## Finding the share of S replaced by Se at which PtSnS4 (single layer) reaches a chosen lattice parameter a

This part asks at which share of S replaced by Se the lattice parameter a of PtSnS4 (single layer) comes to 3.67 Å, with a tolerance of 0.01 Å. To answer this, calculations were run with PET-MAD-S 1.6 in UPET 0.3.1. No settings other than 0, 25, 62.5, 87.5 and 100 % can be used in the calculations.

The search starts at 87.5 %, where the result is 3.79 Å. This is too high, and one run alone does not show which way to go, so a second run is made at 62.5 %. It gives 3.73 Å.

From the last two runs, a straight line would reach the target near 38 %. Since the nearest available setting is 25 %, the next run uses it and gives 3.67 Å. This is within the tolerance of the target, so the search ends here.

All of these runs are collected in the following table, in the order they were carried out.

```
share replaced (%)  a (Å)
87.5                 3.79
62.5                 3.73
25                   3.67
```